At which biaxial strain in the (001) plane does the density of Ag3Sb (Pmm2) reach 9.611 g/cm³, within 0.007 g/cm³? This section answers the question with PBEsol calculations in SIESTA. Calculations are available only at -0.5, 0, +0.5 and +1 %.

The first run, at +1 %, gives 9.598 g/cm³. It is known that stretching a crystal usually lowers its density. Given a result that is too low, the search continued with 0 %, which gave 9.671 g/cm³. The runs at 0 % and +1 % fall on either side of the target. A run at +0.5 %, between the two, gives 9.635 g/cm³. No available setting meets the tolerance. The results for +0.5 % and +1 %, which are neighbours, bracket the target of 9.611 g/cm³ without reaching it. Of the two, +1 % comes closest at 9.598 g/cm³. Linear interpolation places the target at about +0.82 %.